The strain along [110] under uniaxial stress needed for a set density of Ca2ZnN2 (I4/mmm)

For Ca2ZnN2 (I4/mmm), find the strain along [110] under uniaxial stress that gives a density of 3.55 g/cm³, within 0.01 g/cm³. Method optB88-vdW, program VASP. The settings are limited to -2.4, -1.2, 0, +1.2 and +2.4 %.

At -1.2 % the result is 3.64 g/cm³.

So far the value is too high. It is known that stretching a crystal usually lowers its density, so the next run uses 0 % and gives 3.61 g/cm³.

A straight line through the last two results points to about +2.4 %. +2.4 % is the nearest setting and gives 3.55 g/cm³.

The target of 3.55 g/cm³ is met within tolerance, so the search stops here.